Candidates: 10 films with (010) faces. Target electron affinity: 3.637 eV, within 0.050 eV. Method: HSE06@PBE in GPAW 26.7.0, one candidate at a time. All crystal structures come from an earlier relaxation with PBEsol. The band gap of every candidate is known from earlier calculations. It is listed below.

\begin{tabular}{lrrr}
\hline
candidate & crystal structure & film & band gap (eV) \\
\hline
AlGa5P6(010) & Cm & 5.8 Å & 1.019 \\
Al2GaP3(010) & Imm2 & 17.4 Å & 1.841 \\
MgSnO2(010) & P2\_1/m & 5.3 Å & 2.355 \\
Al3GaS6(010) & Cm & 3.6 Å & 2.707 \\
Mg3ZnO4(010) & C2/m & 7.5 Å & 3.035 \\
Ge3Sn3Te3SeS2(010) & Cm & 18.6 Å & 0.775 \\
NaLiS2(010) & C2/m & 6.9 Å & 2.005 \\
Mg2Be4P3N(010) & Cm & 5.3 Å & 1.480 \\
AlGaIn2As4(010) & Cm & 4.2 Å & 2.214 \\
Si2Sn(010) & Imm2 & 18.4 Å, H-capped & 1.027 \\
\hline
\end{tabular}

Among films with (010) faces, a larger band gap mostly goes with a smaller electron affinity. Earlier results show this. The choice of candidate follows it.

The first candidate is Ge3Sn3Te3SeS2(010). Its electron affinity comes out at 3.920 eV. The result exceeds the target. So the search moves to a larger band gap, picking Si2Sn(010) (1.027 eV). The result is 3.668 eV. The result for Si2Sn(010) is 3.668 eV, which meets the target. The search is done.